Looking through crystals that contain magnesium for a given band gap

We look for a band gap of 4.2 eV, to within 0.2 eV, among 9 crystals that contain magnesium, calculating the candidates one by one with r2SCAN in VASP. Before these calculations, the structures were relaxed with a different method, PBEsol.

Each candidate comes with a known mean atomic mass, as listed below.

```
candidate	structure	mean atomic mass (u)
MgZn4HgO6	Cm	49
Mg2ZnCdO4	P4/mmm	36
MgS	P6_3mc	28
Mg2Si	antifluorite	26
Mg2CdBi2	P-3m1	116
LaMgScO4	I4mm	39
BaMg2Sb2	P-3m1	86
MgCN2	I-42d	16
MgNb2O6	Pbcn	34
```

Earlier results for crystals that contain magnesium show that those with a higher mean atomic mass mostly have a smaller band gap, and we use this to guide the choice.

For the first candidate, BaMg2Sb2, the calculation gives 1.2 eV.

The result is below the target, so we pick a crystal with a lower mean atomic mass. MgNb2O6, at 34 u, gives 4.1 eV.

So this is the crystal in question, and no further candidates need to be checked.